### Tuning the density of Mg2SiSnO6 (R3) by biaxial strain in the (10-10) plane

For Mg2SiSnO6 (R3), the biaxial strain in the (10-10) plane is sought that gives a density of 4.556 g/cm³, with a tolerance of 0.007 g/cm³. All runs use PBE in VASP 6.6.1. No setting other than 0, +0.75, +1.5 and +2.25 % can be used in the runs.

At +0.75 % the first result is 4.653 g/cm³.

At this stage the result is too high, and stretching a crystal usually lowers its density. Setting +2.25 % is therefore run next. It gives 4.555 g/cm³. The result agrees with the target of 4.556 g/cm³ to within the tolerance, so the search is complete after two runs.